# Formation energy as a selection criterion within crystals that contain cadmium

The aim is to find, among 15 crystals that contain cadmium, a crystal whose formation energy is -1.508 eV/atom to within 0.070 eV/atom. The formation energy was computed with MACE-MPA-0 in MACE, one candidate at a time.

The table below gives the volume per atom for each candidate, as obtained in earlier calculations.

```
candidate            volume per atom (Å³)
Mg4CdS5 (R3m)                      23.803
Zn3Cd3Te5S (Pmmm)                  25.375
LiCd3 (Cu3Au type)                 20.642
MgCd3O4 (P-43m)                    15.655
Zn4Cd2TeSe2S3 (Cm)                 24.745
BeCd3S4 (I-42m)                    22.493
CaZn5CdNi5 (P3m1)                  15.029
MgZnCdO3 (C2/m)                    11.223
Cd2BiTe6N (P31m)                   29.532
MgCdO2 (R-3m)                      11.578
GaCd2AgSe2S2 (Fmm2)                26.086
In2CdSe4 (Ama2)                    30.591
ScIn3Cd2O8 (R-3m)                  14.215
Mg2Cd2SeS3 (P3m1)                  25.778
Al2CdS2O2 (Imma)                   14.492
```

For crystals that contain cadmium, earlier results indicate that the formation energy is mostly higher where the volume per atom is larger. The choice of candidates follows this trend.

The search begins with MgZnCdO3. Its formation energy is -1.750 eV/atom.

The value lies below the target. A crystal with a larger volume per atom is therefore next: ScIn3Cd2O8, whose volume per atom is 14.215 Å³. It gives -1.937 eV/atom.

With ScIn3Cd2O8, the result went the wrong way, which means the volume per atom is not all that counts. We nevertheless continue the search. Since the result is too low, we moved to a larger volume per atom and calculated LiCd3 (20.642 Å³), obtaining -0.171 eV/atom.

The linear estimate based on the last two results is a volume per atom of about 15.776 Å³. We therefore calculated MgCd3O4, whose volume per atom of 15.655 Å³ is the closest among those left, and obtained -1.535 eV/atom.

This crystal therefore meets the requirement, and no further candidates need to be calculated.